At which strain along [11-20] under uniaxial stress does the mean nearest-neighbour distance of BN (R3m) reach 1.4311 Å, within 0.0008 Å? Calculations with LDA in Quantum ESPRESSO 7.5 answer this. Each candidate setting must come from this list: -2, -1, 0, +1 and +2 %.

At 0 %, the calculation returns 1.4386 Å. The value so far is too high. Since stretching a crystal usually moves its atoms apart, the next run moves to -2 %, which gives 1.4231 Å. A linear estimate places the target around -1.0 %. We take the nearest setting, -1 %, and obtain 1.4307 Å. That is within the tolerance, so the search stops here.